# Finding the biaxial strain in the (010) plane that gives CoNiPt2 (Cmmm) a target volume per atom

Runs with PET-OMat-S in UPET are used to find the biaxial strain in the (010) plane at which the volume per atom of CoNiPt2 (Cmmm) equals 13.59 Å³ within 0.02 Å³. Calculations are available only at the following settings: -1, 0, +1 and +2 %.

We start at 0 % and obtain 13.37 Å³.

So far the result is too low. It is known that stretching a crystal usually gives it more volume. The search therefore continues with +2 % and obtains 13.59 Å³. With 13.59 Å³ at +2 %, the target of 13.59 Å³ is met. The search took two runs.